## Searching films that contain arsenic for a target band gap

This search targets a band gap of 0.737 eV (within 0.060 eV) among 13 films that contain arsenic. I calculate candidates one by one with PBEsol in GPAW.

Earlier calculations give the mean nearest-neighbour distance for each candidate, as summarised below.

```
candidate         crystal structure                     film  mean nearest-neighbour distance (Å)
Al2AsP(11-20)                   R3m                   11.8 Å                               2.3746
InAs(110)                         –  11 Å, As at the surface                               2.6194
ZrAs2(001)                     Pnma                   18.0 Å                               2.6684
GaCuPtAs(11-20)                P3m1                    5.7 Å                               2.4293
BaAg2As2(100)                I4/mmm                    9.0 Å                               2.7211
Ta2AsP(010)                    Imm2                   10.2 Å                               2.5147
In3AsP2(100)                 I4/mmm                    5.9 Å                               2.6967
AlGa2In2As5(010)                 Cm                    4.1 Å                               2.4519
AlBSbAs(11-20)                  R3m                    7.7 Å                               2.1923
NbSiAs(100)                  P4/nmm                    5.2 Å                               2.5680
Al3As2P(100)                  I-4m2                    5.9 Å                               2.4030
Zn2AsI(11-20)                  P3m1                    8.3 Å                               2.4427
Ga6SbAs5(10-10)                P31m                   18.2 Å                               2.4645
```

In earlier results for films that contain arsenic, candidates with a larger mean nearest-neighbour distance mostly showed a smaller band gap. I choose the next candidate accordingly.

1. For the first candidate, AlGa2In2As5(010), the calculation gives 1.563 eV.
2. With the result above the target, I move to ZrAs2(001), whose mean nearest-neighbour distance of 2.6684 Å is larger. The calculation gives 0.000 eV.
3. From a linear estimate based on the last two results, I expect the target near a mean nearest-neighbour distance of 2.5663 Å. The nearest remaining candidate is NbSiAs(100), at 2.5680 Å, which yields 0.000 eV.
4. Too low. A crystal with a smaller mean nearest-neighbour distance comes next, namely Ga6SbAs5(10-10) at 2.4645 Å, which gives 0.702 eV.

I therefore take this crystal as the one I was looking for, since its result meets the target within the tolerance. In total I made four runs.